Which of 12 niobium vacancies has a defect formation energy of 4.78 eV, within 0.10 eV? The defect formation energy is calculated for one candidate at a time with PBEsol in GPAW.

From earlier calculations, the outward shift of the neighbours values are as follows.

```
candidate  crystal structure                                      defect  mean outward shift of neighbours (Å)
NbC                rock salt                Nb vacancy, cell of 31 atoms                                  0.01
YNbSi4                  Amm2                Nb vacancy, cell of 29 atoms                                 -0.11
NbAl3                 I4/mmm                Nb vacancy, cell of 35 atoms                                 -0.03
TaNbTe8                 P422                Nb vacancy, cell of 39 atoms                                 -0.15
ScNbSi4               I4/mmm                Nb vacancy, cell of 23 atoms                                 -0.03
Nb3Rh                  Pm-3n                Nb vacancy, cell of 31 atoms                                 -0.03
Nb2AsP                    Cm  Nb vacancy (site 4 of 4), cell of 23 atoms                                 -0.05
Ta2NbC3                P-3m1                Nb vacancy, cell of 23 atoms                                  0.03
NbWC2                  P-6m2                Nb vacancy, cell of 31 atoms                                  0.01
TaNbC2                 P-6m2                Nb vacancy, cell of 35 atoms                                  0.17
TaNb3P4                   Cm  Nb vacancy (site 1 of 3), cell of 23 atoms                                 -0.04
Nb2AsC              P6_3/mmc                Nb vacancy, cell of 31 atoms                                 -0.02
```

Trend from earlier results, limited to niobium vacancies: larger outward shift of the neighbours, mostly higher defect formation energy. Candidates are picked accordingly. First calculated: the Nb vacancy in NbWC2, at 4.42 eV. To bring the value up, the Nb vacancy in Ta2NbC3 is taken next, with a larger outward shift of the neighbours of 0.03 Å. It gives 4.82 eV. It matches the target of 4.78 eV. Search complete after two runs.